Finding the biaxial strain in its plane that gives Sn2TeSe (single layer) the minimum direct gap we want

You wanted to know at which biaxial strain in its plane Sn2TeSe (single layer) has a minimum direct gap of 1.011 eV, to within 0.010 eV. I ran PBEsol in FLEUR MaX-R8.1 at several settings to find out. These calculations start from structures that had already been relaxed with HSE06. Keep in mind that the calculations can only be done at -1, 0, +1 and +2 %.

Starting at 0 %, the calculation gave 0.867 eV. Since the value was too low and a single run gives no direction, I tried −1 % next and got 0.789 eV.

A linear estimate from the last two runs gives about +1.8 %. Running at +2 %, the nearest setting available, gave 1.007 eV. That was close enough, so the search ended after three runs.